At which pressure does the lattice parameter c of ZrSiC2 (P3m1) come to 38.708 Å, within 0.030 Å? This is determined with PET-OMat-S+D3(BJ) in UPET. Computations were restricted to 0, 3, 6 and 9 GPa.

We start at 0 GPa, which gives 39.061 Å. The value so far is too high. Since pressure usually shortens the lattice parameters, the next setting is 3 GPa, which gives 38.868 Å. A straight line through the last two runs reaches the target at about 5.5 GPa. The nearest available setting, 6 GPa, gives 38.690 Å. The result matches the target of 38.708 Å within tolerance, and no further runs are needed.